Among 11 crystals that contain lanthanum, I look for a mean nearest-neighbour distance of 2.697 Å within 0.050 Å. Each candidate is calculated in turn with r2SCAN in VASP 6.6.1. The following table lists the mean atomic mass of all candidates, which is known beforehand.

| candidate | structure | mean atomic mass (u) |
|---|---|---|
| LaLuO3 | P-6m2 | 72.4 |
| LiLa2Rh2 | P4/mbm | 98.1 |
| LaI2 | fluorite | 130.9 |
| LaRu2BiO6 | R32 | 64.6 |
| LaPd | Cmcm | 122.7 |
| La2MgHfO6 | R-3 | 57.7 |
| LaTl3 | Cu3Au type | 188.0 |
| LaTaPb2O6 | C2/m | 83.0 |
| La2YSc3O9 | P3m1 | 43.0 |
| LaPd2Ge2 | I4/mmm | 99.4 |
| LaLuN2 | P4/mmm | 85.5 |

Since earlier results for crystals that contain lanthanum mostly pair a higher mean atomic mass with a larger mean nearest-neighbour distance, I use the mean atomic mass to pick which candidate to try. I begin with LaTaPb2O6 and find a mean nearest-neighbour distance of 2.129 Å. Too low. A crystal with a higher mean atomic mass comes next, namely LaI2 at 130.9 u, which gives 3.396 Å. Following a straight line through the last two results, the target should lie near a mean atomic mass of 104.5 u. The closest remaining candidate, LaPd2Ge2 at 99.4 u, gives 2.689 Å. The value agrees with 2.697 Å within the tolerance, so this crystal is the answer to the search.